**Search for the biaxial strain in the (0001) plane that gives Al2O3 (R-3c) a target strain normal to the plane**

At which biaxial strain in the (0001) plane does Al2O3 (R-3c) have a strain normal to the plane of 0.96 %? A deviation of up to 0.10 % is accepted. The search uses rigid-ion Morse calculations run in LAMMPS 22 Jul 2025. The set of accessible settings is limited to -1.6, -0.8, +0.8 and +1.6 %.

A first run at +0.8 % gives -0.48 %. Status: the value is too low. Known relation: a crystal that is stretched in a plane usually gets thinner across it. Next setting: -1.6 %. Result: 0.96 %. This lies within the tolerance. The search ends after two runs.